We determine, with mBJ calculations in VASP, the strain along [001] under uniaxial stress that brings the minimum direct gap of BaTiSnPbO6 (F-43m) to 3.09 eV within 0.01 eV. The geometries were taken from an earlier relaxation with PBE. The available settings are limited to -2.4, -1.2, 0, +1.2 and +2.4 %.

The first run, at 0 %, gives 3.16 eV. Being above the target, this result alone does not show which way to move. A run at +1.2 % gives 3.09 eV. The result lies within the tolerance, so the search stops here.